For Sn3Te2Se (P-3m1), the density is to be brought to 6.365 g/cm³, within 0.010 g/cm³, by choice of biaxial strain in the (0001) plane. Each run is a calculation with PBEsol in the unnamed plane-wave code. Runs can be carried out at -1.2, 0, +1.2 and +2.4 % and at no other setting.

Starting at 0 % gives 6.503 g/cm³.

The value so far is too high. Since stretching a crystal usually lowers its density, the next run uses +2.4 %. It gives 6.370 g/cm³. This meets the target 6.365 g/cm³ within the tolerance. The search ends, having taken two runs.